The share of Ge replaced by Si at which the longitudinal speed of sound of Li9Ge4 (P6_3/mmc) reaches 7.2 km/s, within 0.1 km/s, is sought by calculations with PET-OMat-S in UPET 0.3.1. Calculations are available for 37.5, 62.5, 87.5 and 100 % only.

The first calculation, at 62.5 %, results in 6.1 km/s. The value is too low. Since one run does not show which way to go, a second run is made at 87.5 %, giving 6.8 km/s.

Since the last step fell short, the setting is moved further in the same direction, to 100 %. This yields 7.2 km/s. This is within the tolerance, and the search is ended.